# The in-plane stress of SiGe5N8 (Pm) as a function of biaxial strain in the (001) plane

Our task is to find the biaxial strain in the (001) plane that brings the in-plane stress of SiGe5N8 (Pm) to 3.15 GPa, within 0.60 GPa. Each trial is a calculation with r2SCAN, run in VASP 6.6.1. Runs can only be made at -1.5, -0.75, +0.75 and +1.5 %.

We start at +1.5 %. The result is 5.52 GPa.
Here the result is too high. Since more stretching needs more tensile stress, we can tell where to look rather than guess. The next run uses -0.75 %, and it yields -3.03 GPa.
A linear estimate from the last two runs puts the target at about +0.88 %. The closest setting we can use is +0.75 %, and it gives 2.79 GPa.
That is close enough to 3.15 GPa, and we can stop here.